**Dependence of the volume per atom of Ba2TiSnO6 (P4/mmm) on biaxial strain in the (110) plane**

The aim was to find the biaxial strain in the (110) plane at which the volume per atom of Ba2TiSnO6 (P4/mmm) reached 13.85 Å³, within 0.04 Å³. This was determined by calculations with rigid-ion Morse in LAMMPS. Runs were possible only at the following settings: -3, -1.5, 0, +1.5 and +3 %.

The initial setting was -1.5 %, for which 13.21 Å³ was obtained. The current value was too low, and because stretching a crystal usually gives it more volume, the search turned to the side this implied. At +1.5 % the result was 13.63 Å³. Drawing a straight line through the two most recent results gave an estimate of about +3.1 %. At +3 %, the nearest setting available, the value was 13.87 Å³. The value was within the tolerance, so the search concluded after three runs.